We look for a crystal among 11 crystals of three elements whose maximum zone-centre phonon frequency without LO shift is 436.3 cm⁻¹, within 30.0 cm⁻¹. The maximum zone-centre phonon frequency without LO shift is calculated with PET-OMat-S+D3(BJ), using UPET, for one candidate after the other. The mean nearest-neighbour distance of each candidate is known from earlier calculations and is listed below.

```
candidate     structure  mean nearest-neighbour distance (Å)
LiZnP      half-Heusler                               2.4422
TiPtSi     half-Heusler                               2.5247
GaIn3Se4         P2_1/m                               2.5904
Al5As4P             I-4                               2.4103
Hf2SN2            P-3m1                               2.2415
Sb4Te5Se           C2/m                               3.0062
Al4PN3            P-6m2                               1.9526
TaNb2Sb3             Cm                               2.7746
Si3Ge3N8            P-6                               1.7660
Y2Sc3N5          I4/mmm                               2.2626
NaFeN            P6_3mc                               2.0503
```

Among crystals of three elements, earlier results suggest that the maximum zone-centre phonon frequency without LO shift is mostly lower when the mean nearest-neighbour distance is larger. The search makes use of this trend.

For TiPtSi, the first candidate, the calculated maximum zone-centre phonon frequency without LO shift is 304.6 cm⁻¹. The value lies below the target. We therefore choose a crystal with a smaller mean nearest-neighbour distance, namely Al5As4P (2.4103 Å), which gives 415.6 cm⁻¹. This crystal is the one we were looking for, so the search ends after two runs.